At which biaxial strain in the (001) plane does the density of WMo (CsCl type) reach 14.490 g/cm³ within 0.020 g/cm³? Determined by calculations with PET-MAD-S 1.6 in UPET. Only the settings -0.75, 0, +0.75 and +1.5 % are available for runs.

The first run, at 0 %, gives 14.604 g/cm³.

+1.5 % comes next, because the value is too high and stretching a crystal usually lowers its density. It yields 14.367 g/cm³.

The last two runs, joined by a straight line, put the target near +0.72 %. At +0.75 %, the closest setting available: 14.486 g/cm³.

That matches 14.490 g/cm³ within tolerance, and the search stops here, after three runs.

The table lists every run in the order performed.

| strain (%) | density (g/cm³) |
|---|---|
| 0 | 14.604 |
| 1.5 | 14.367 |
| 0.75 | 14.486 |